The aim is to find the biaxial strain in the (0001) plane at which the volume per atom of NbSiC2 (P3m1) reaches 12.31 Å³, to within 0.02 Å³. Calculations with PET-OMat-S in UPET are used for this. The available settings are limited to -2.4, -1.6, -0.8 and 0 %.

First run: 12.45 Å³ at 0 %. With the result too high and given that stretching a crystal usually gives it more volume, the search moves to -1.6 %: 12.18 Å³.

By a linear estimate the target lies at about -0.83 %. The nearest setting is -0.8 %, and it returns 12.31 Å³. The result is close enough to the target, and no further runs are needed.

The table below gives every run, in chronological order.

| strain (%) | volume per atom (Å³) |
|---|---|
| 0 | 12.45 |
| -1.6 | 12.18 |
| -0.8 | 12.31 |